# Search for the biaxial strain in the (001) plane that gives SrEuTi2O6 (I-42m) the wanted strain normal to the plane

Using VASP 6.6.1 with PBEsol, a series of runs for SrEuTi2O6 (I-42m) was made to locate the biaxial strain in the (001) plane that gives a strain normal to the plane of -1.02 % to within 0.10 %. Runs are restricted to -1.5, -0.75, +0.75 and +1.5 %.

At -0.75 %, the initial value is 0.55 %.
The value obtained so far is too high. Since a crystal that is stretched in a plane usually gets thinner across it, the next run uses +0.75 %, which gives -0.51 %.
A linear estimate from the last two points puts the target near +1.47 %, so the next run is at +1.5 %, the closest available setting. It yields -1.00 %.
Since this is within the tolerance, no further runs are needed, and the search is complete after three runs.